# Finding a crystal with a chosen bulk modulus among crystals of two elements

The search looks among 10 crystals of two elements for one with a bulk modulus of 265.49 GPa, to within 7.00 GPa. Candidates are calculated one after the other with r2SCAN in VASP 6.6.1. Earlier calculations provide the mean nearest-neighbour distance for all candidates, shown in the table.

| candidate | mean nearest-neighbour distance (Å) |
|---|---|
| InRh (CsCl type) | 2.78 |
| V3Cr (Fm-3m) | 2.54 |
| PdS (wurtzite) | 2.33 |
| LuB6 (Pm-3m) | 1.81 |
| ThIr2 (cubic Laves) | 2.87 |
| MgCd (P4/mmm) | 3.03 |
| RbF (rock salt) | 2.82 |
| GeC3 (P-4m2) | 1.72 |
| VAu3 (Cu3Au type) | 2.89 |
| ZrSi (Cmcm) | 2.59 |

The choice is guided by a trend seen in earlier results for crystals of two elements: those with a larger mean nearest-neighbour distance mostly show a lower bulk modulus. The search starts with ThIr2, whose bulk modulus comes out as 218.02 GPa. To bring the value up, a crystal with a smaller mean nearest-neighbour distance is chosen: ZrSi, at 2.59 Å. It gives 149.09 GPa. Contrary to the rule of thumb, ZrSi took the value further from the target. The mean nearest-neighbour distance is evidently not the only factor, and the search goes on. Since the value is too low, the search turns to a smaller mean nearest-neighbour distance, choosing GeC3 (1.72 Å). It gives 264.91 GPa. That matches the target of 265.49 GPa, and the search stops with this crystal.